Finding a crystal of a chosen effective hole mass among crystals of four elements

Sought: which of 10 crystals of four elements has an effective hole mass of 1.836 mₑ, within 0.080 mₑ. The effective hole mass is calculated with EV93 in VASP 6.6.1, one candidate at a time. The geometries used here come from an earlier relaxation with r2SCAN. Known band gap of the candidates, from previous calculations:

| candidate | band gap (eV) |
|---|---|
| Ca8Bi3AsO2 (Amm2) | 1.064 |
| MgSnPbS3 (P3m1) | 0.513 |
| CuAgBi2O4 (P-6m2) | 0.799 |
| AlGaAu2S4 (I-4) | 0.942 |
| Zn2AlCuTe4 (I-42m) | 1.581 |
| CdHg2SeS2 (Cmc2_1) | 0.480 |
| Ti2SiGeO8 (I-4m2) | 2.784 |
| CaLa2SiO6 (R-3) | 4.083 |
| SiGeSn2O8 (I-4m2) | 2.139 |
| Cd4HgTe3Se2 (R3m) | 0.487 |

Previous results for crystals of four elements indicate that a larger band gap mostly comes with a larger effective hole mass. Candidates were chosen with this in mind.

SiGeSn2O8 is calculated first. Its effective hole mass comes out as 2.878 mₑ. To bring the result down, CuAgBi2O4 is calculated next, with a smaller band gap of 0.799 eV. It gives 1.809 mₑ. With this, a crystal matching the target of 1.836 mₑ is identified. The search ends here.